We now use VASP 6.6.1 and PBE to find out at what share of Al replaced by Ga the lattice parameter c of AlIn3As4 (R3m) comes to 14.285 Å, allowing a tolerance of 0.001 Å. Only the following settings are available for the runs: 0, 33.3, 66.7 and 100 %.

At 33.3 %, the first run comes out at 14.279 Å.

This is below the target. To see which way to move, we need a second run, so we try 0 % and get 14.273 Å.

The last two runs define a straight line, which crosses the target near 67 %. The closest setting on offer is 66.7 %. It gives 14.285 Å.

The result is close enough to the target value of 14.285 Å, so no further runs are needed.